Finding the biaxial strain in the (001) plane that gives BaSe (rock salt) its desired Poisson's ratio

The aim here is to find the biaxial strain in the (001) plane at which BaSe (rock salt) attains a Poisson's ratio of 0.243, to within 0.002. The answer comes from calculations with PBEsol, run in Quantum ESPRESSO. Calculations are available only at the following settings: -2, -1, 0, +1 and +2 %.

An initial run is made at 0 %, and it gives 0.263. The value exceeds the target. Since one point alone gives no direction, a further run follows at +2 %, yielding 0.242.

With this result inside the tolerance, the search is complete after two runs. If the value is interpolated between runs, 0.243 itself corresponds to roughly +1.90 %.